## Finding the share of P replaced by Sb that gives AlIn3P4 (Pmm2) a chosen lattice parameter a

Our task is to find the share of P replaced by Sb for which the lattice parameter a of AlIn3P4 (Pmm2) comes to 4.598 Å, allowing a deviation of 0.020 Å. The calculations are done with MACE-MPA-0 in MACE 0.3.16. The available settings are 0, 25, 50, 75 and 100 %. Any answer therefore has to be one of these values.

At 75 %, the starting point, the calculation yields 4.445 Å. The value is below the target. With only one point we cannot yet say in which direction to move, so we try 25 % next and get 4.251 Å.

The last step went the wrong way, so we try 100 %, on the other side. It gives 4.602 Å. This result meets the target within the tolerance, so we stopped the search at this point.